## Screening films that contain sulfur for a required electron affinity

Using PBEsol in the unnamed plane-wave code, we calculate the electron affinity of 12 films that contain sulfur one by one until we find a value within 0.040 eV of 4.329 eV. The band gaps of the candidates, known from earlier calculations, are as follows:

| candidate | crystal structure | film | band gap (eV) |
|---|---|---|---|
| Ca6Zn4S5F10(11-20) | – | 10 Å, Zn at the surface | 2.522 |
| Zn2Cd2TeS3(11-20) | P3m1 | 4.0 Å | 2.627 |
| Bi2SO2(100) | Pnnm | 3.8 Å | 1.648 |
| AlAgS2(11-20) | P3m1 | 12.2 Å | 1.489 |
| Be2CdHgS4(11-20) | P3m1 | 7.5 Å | 1.827 |
| MgZn2CdS4(11-20) | P3m1 | 7.8 Å | 2.431 |
| MgCdSeS(11-20) | P3m1 | 16.7 Å | 1.978 |
| KAgSb2S4(100) | C2 | 17.1 Å | 1.164 |
| KAuS(100) | Cmcm | 12.5 Å | 1.940 |
| Cu2SiS3(110) | Cmc2_1 | 10.9 Å | 1.040 |
| Zn2SeS(11-20) | P3m1 | 5.8 Å | 2.545 |
| CdHgS2(100) | Pna2_1 | 14.3 Å | 0.785 |

Among films that contain sulfur, a larger band gap has mostly gone with a smaller electron affinity in earlier results, and this guides which candidate to try next.

The calculation for Zn2SeS(11-20), our first candidate, returns 3.521 eV.

To bring the value up toward the target, we try a smaller band gap. Bi2SO2(100), at 1.648 eV, gives 3.373 eV.

Bi2SO2(100) went the wrong way, contrary to the rule of thumb. Clearly the band gap does not decide everything here, and we carry on. Since the value is too low, the next choice is CdHgS2(100), whose band gap of 0.785 eV is smaller. It yields 4.920 eV.

A straight line through the last two results suggests a band gap near 1.115 eV. KAgSb2S4(100), at 1.164 eV, is the nearest remaining candidate and yields 3.747 eV.

The last two results, joined by a straight line, indicate a band gap of about 0.976 eV. The next candidate is therefore Cu2SiS3(110), whose band gap of 1.040 eV is closest, and the calculation gives 4.341 eV.

That meets the requirement, and this crystal is the one the search was after. The search took five runs.